Finding the biaxial strain in the (001) plane at which InBAs2 (P-4m2) reaches a target density

This section seeks the biaxial strain in the (001) plane that brings the density of InBAs2 (P-4m2) to 5.182 g/cm³, within 0.010 g/cm³. The calculations are done with PBE in VASP. Only the settings 0, +1.5, +3 and +4.5 % were available for the runs.

The first run, at 0 %, gives 5.479 g/cm³.
It is known that stretching a crystal usually lowers its density. With the present value too high, the next run therefore uses +3 %, which yields 5.279 g/cm³.
A straight line through the last two runs reaches the target at about +4.5 %. The nearest available setting is +4.5 %, and it gives 5.188 g/cm³.
This is within the tolerance, so the search ends here.